The mean nearest-neighbour distance of Mg3AsP (Pmm2) was to be brought to 2.588 Å, within 0.004 Å, by choice of the biaxial strain in the (010) plane. The runs used PBEsol in VASP 6.6.1. Runs were possible only at the following settings: -3, -1.5, 0, +1.5 and +3 %.

At 0 %, the first run gave 2.608 Å. With the value so far too high, the search moved to the side indicated by the physics, because stretching a crystal usually moves its atoms apart. The run at -3 % gave 2.567 Å.

A straight line through the last two runs reached the target at about -1.5 %. The nearest setting available, -1.5 %, gave 2.589 Å. The result fell within the tolerance, and no further runs were needed.